Suppose we need a crystal with a bulk modulus of 213 GPa, within 10 GPa, from a set of 11 crystals of two elements. Calculations with PBEsol in VASP are done for one candidate after another. The following table gives the volume per atom of the candidates, as found in earlier calculations.

```
candidate            volume per atom (Å³)
Nb3Ag (Fm-3m)                        17.3
Si3C (P3m1)                          14.4
RuB2 (Fddd)                           8.8
Al3Ir (P-6m2)                        15.2
MgTe (zinc blende)                   33.4
CoMo2 (I4/mcm)                       13.6
PtMo3 (Cu3Au type)                   15.1
SrHg2 (P6/mmm)                       27.8
ScC2 (P6/mmm)                         8.2
ZrCo2 (cubic Laves)                  13.1
Pt4Mo (I4/m)                         14.9
```

The choice is guided by a trend seen in earlier results for crystals of two elements: a larger volume per atom mostly comes with a lower bulk modulus. The first candidate is SrHg2, and its bulk modulus comes out as 37 GPa. Being below the target, this points to a smaller volume per atom, so we try Al3Ir at 15.2 Å³. It yields 122 GPa. Since the result is too low, we move to RuB2, whose volume per atom of 8.8 Å³ is smaller. Its result is 319 GPa. Following a straight line through the previous two results leads to a volume per atom of about 12.2 Å³, so the next candidate is ZrCo2, at 13.1 Å³. It gives 207 GPa. This is the crystal that was sought, so the search ends here.